Calculations with MACE-MPA-0, performed in MACE 0.3.16, are used to locate the biaxial strain in the (001) plane at which AlGa (C2/m) has a density of 4.62 g/cm³, within 0.01 g/cm³. Within this study, a crystal can be computed at 0, +1, +2 and +3 % only.

The first run, at +2 %, gives 4.58 g/cm³.

It is well established that stretching a crystal usually lowers its density. As the current result was too low, the setting 0 % was the sensible next choice, and it returned 4.65 g/cm³.

Drawing a straight line through the last two points places the target near +0.9 %. The run is made at +1 %, the nearest possible setting, and returns 4.62 g/cm³.

The value is acceptably close to 4.62 g/cm³, and no further runs are required.